We search 12 crystals of space group P1 for a band gap of 1.75 eV, allowing 0.10 eV. The candidates are calculated one after another with PBEsol, using Quantum ESPRESSO.

Earlier calculations give the formation energy of each candidate, as listed in the table below.

| candidate | formation energy (eV/atom) |
|---|---|
| Pd4TeSeS6 | -0.2843 |
| Na8TiSiO8 | -2.1350 |
| ScAl4GaIn2O12 | -2.6061 |
| Y2Sc6AlGaN10 | -1.6891 |
| Zn3Al6In | 0.0783 |
| AlGa6InO12 | -1.9913 |
| Ga12BiSb2As3P6 | -0.2376 |
| V4AlGaBi2O16 | -2.1585 |
| ZrCdAu6Se4S2 | -0.2485 |
| K2Li8TaNbO10 | -2.3134 |
| Na4ZrSnSe6 | -0.9787 |
| ScGa4In3N8 | -0.4864 |

The choice is guided by earlier results for crystals of space group P1, in which a higher formation energy mostly comes with a smaller band gap.

For the first candidate, Pd4TeSeS6, the calculation gives 0.00 eV.

The result is below the target. We therefore turn to a crystal with a lower formation energy, namely Y2Sc6AlGaN10 (-1.6891 eV/atom), and obtain 0.30 eV.

Too low. A lower formation energy should help, so the next candidate is ScAl4GaIn2O12, with a formation energy of -2.6061 eV/atom. It gives 3.14 eV.

The linear estimate from the last two results is a formation energy of about -2.1573 eV/atom. Of the crystals left, V4AlGaBi2O16, at -2.1585 eV/atom, is nearest, and it gives 1.78 eV.

This meets the target: V4AlGaBi2O16 gives 1.78 eV, close enough to 1.75 eV.